Target: a mean nearest-neighbour distance of 2.5655 Å, give or take 0.0400 Å. Candidates: 12 crystals of three elements. Method: PBE in CP2K, one crystal per run.

The table lists the known mean atomic mass of each candidate.

```
candidate,structure,mean atomic mass (u)
AlTlH4,P4/mmm,39.2
Sr2I2O,Cmmm,89.0
Rb2PtSi2,P-3m1,84.4
Pb2TeSe,P4/mmm,155.2
NaAsSe2,R-3m,64.0
Si4Ge5Pb,Cm,68.3
VMo2Si6,Fmmm,45.7
SnC3O8,C2,23.6
TaSbO4,Cmmm,61.1
Ru2W3Si10,C2/m,69.0
NaCuO,P4/mmm,34.2
In2CO,R-3m,64.4
```

For crystals of three elements, earlier results point one way: a higher mean atomic mass mostly comes with a larger mean nearest-neighbour distance. The choice of candidate follows this. Starting with SnC3O8, we get a mean nearest-neighbour distance of 1.4349 Å. Too low. So next a crystal with a higher mean atomic mass: Rb2PtSi2, whose mean atomic mass is 84.4 u. It gives 2.7320 Å. Join the last two results with a straight line and the target falls at a mean atomic mass near 76.6 u. We take Ru2W3Si10, with 69.0 u, and get 2.5261 Å. That settles it. This crystal is the one looked for.